The question is this. At which biaxial strain in the (0001) plane does the effective electron mass of KNbO3 (R3m) reach 0.939 mₑ, within 0.010 mₑ? We answer it with calculations using LAK in VASP. The choice is restricted. Runs are possible at -2.25, -1.5, -0.75 and 0 %, and not at values in between.

The search begins at 0 %, and this run gives 1.142 mₑ. The first setting tried was the outermost one available. The value it produced was too high. Only one direction is left open. The next run uses −0.75 % and returns 1.054 mₑ. The last two runs define a straight line. It meets the target at about −1.73 %, so we take the nearest setting, −1.5 %. The result is 0.987 mₑ. A linear estimate from the last two runs puts the target at about −2.04 %. The closest setting we can use is −2.25 %, and it gives 0.937 mₑ. This is within the tolerance of the target, so the search ends after four runs.